We searched 8 niobium-doped crystals for a change in volume per atom of 0.506 % (tolerance 0.020 %), calculating one candidate after another with r2SCAN in the unnamed plane-wave code. The distance to the site's neighbours of each candidate is already known from earlier calculations:

| candidate | crystal structure | defect | mean distance to neighbours (Å) |
|---|---|---|---|
| Ti4Al3Ga | Pmmm | Nb-doped, cell of 32 atoms | 2.834 |
| SrTi2PbO6 | Pmm2 | Nb-doped, cell of 40 atoms | 1.995 |
| Cu2ZnSnSe4 | I-4 | Nb-doped, cell of 40 atoms | 2.493 |
| InN | wurtzite | Nb-doped, cell of 36 atoms | 1.971 |
| Ta3S5 | P1 | Nb-doped, cell of 32 atoms | 2.468 |
| In | I4/mmm | Nb-doped, cell of 32 atoms | 3.165 |
| TiCr2 | cubic Laves | Nb-doped, cell of 24 atoms | 2.874 |
| Ir | fcc | Nb-doped, cell of 36 atoms | 2.726 |

Among earlier results for niobium-doped crystals, those with a larger distance to the site's neighbours mostly have a smaller change in volume per atom, which guides the choice here. For Nb-doped Cu2ZnSnSe4, the first candidate, the change in volume per atom is 2.661 %. The value is too high, so the next candidate, Nb-doped TiCr2, has a larger distance to the site's neighbours (2.874 Å). It yields 0.504 %. This crystal matches the target of 0.506 %, and the search stops.